# Searching crystals that contain hafnium for a target volume per atom

For 9 crystals that contain hafnium, a volume per atom of 24.0 Å³ is sought, within 0.5 Å³. One candidate at a time is calculated, using PET-MAD-S 1.6+D3(BJ) in UPET.

The candidates are listed below, with their known mean atomic mass.

| candidate | mean atomic mass (u) |
|---|---|
| Zr2HfTiO8 (Cmm2) | 45 |
| ZrHfSe2O2 (Pmm2) | 77 |
| ZrHfSe2S2 (P2/m) | 82 |
| HfNCl (Pmmn) | 76 |
| ZrHfGa2P4F2 (Imm2) | 57 |
| HfCd2Cu4SnS8 (Amm2) | 65 |
| Zr2HfSe3S3 (P3m1) | 77 |
| HfSn3O8 (Cmmm) | 55 |
| HfNF (half-Heusler) | 70 |

The choice is guided by earlier results for crystals that contain hafnium. In these, a higher mean atomic mass mostly went with a larger volume per atom. The first choice is HfNF, with a result of 11.2 Å³. The value is too low. The next candidate, ZrHfSe2O2, has a higher mean atomic mass (77 u). For it, 19.7 Å³ is obtained. A straight line through the last two results puts the target at a mean atomic mass of about 81 u. Of the crystals left, ZrHfSe2S2 comes nearest, with 82 u. It gives 24.2 Å³. This is the crystal that was looked for, and the search ends.